Here I look among 10 crystals of the CsCl type that contain ruthenium for one with a maximum zone-centre phonon frequency without LO shift of 228 cm⁻¹ within 4 cm⁻¹, calculating each candidate in turn with r2SCAN in GPAW 26.7.0.

Earlier calculations give the volume per atom of each candidate, as listed below.

```
candidate	volume per atom (Å³)
ZrRu	17.32
TaRu	15.81
AlRu	13.37
RuGe	13.65
RuSi	12.48
MnRu	13.53
GaRu	13.52
HfRu	16.93
VRu	13.61
NbRu	15.83
```

I choose using a trend from earlier results for crystals of the CsCl type that contain ruthenium: where the volume per atom is larger, the maximum zone-centre phonon frequency without LO shift is mostly lower.

I start with ZrRu, whose maximum zone-centre phonon frequency without LO shift comes out as 187 cm⁻¹. Too low. I move to a smaller volume per atom and choose TaRu (15.81 Å³), which gives 140 cm⁻¹. The value for TaRu moved the wrong way. The volume per atom is clearly not the only thing that counts, and I continue. To bring the value up I need a smaller volume per atom, so I calculate RuGe (13.65 Å³) and find 159 cm⁻¹. The value is too low, so the next candidate is AlRu, with a smaller volume per atom of 13.37 Å³. It yields 323 cm⁻¹. The result is above the target. Next I try MnRu, whose volume per atom is larger (13.53 Å³), and obtain 228 cm⁻¹. With this I have found the crystal for the target of 228 cm⁻¹ after five runs.